I looked for the pressure at which the density of TiNbPb2O6 (P4/mmm) reaches 8.774 g/cm³, within 0.020 g/cm³, by calculating it with PBEsol in Quantum ESPRESSO 7.5. Only 0, 2.5, 5 and 10 GPa can be used as settings.

At 0 GPa, the first calculation yields 8.553 g/cm³.

I found the value to be too low. As pressure raises the density, the next setting to try was 2.5 GPa, and it gave 8.664 g/cm³.

A linear estimate from the last two points gives about 5.0 GPa, so I chose the nearest available setting, 5 GPa. This yields 8.769 g/cm³.

This is within the tolerance of the target, so I stopped the search here.

The following table gives the complete sequence of runs described above.

```
pressure (GPa),density (g/cm³)
0,8.553
2.5,8.664
5,8.769
```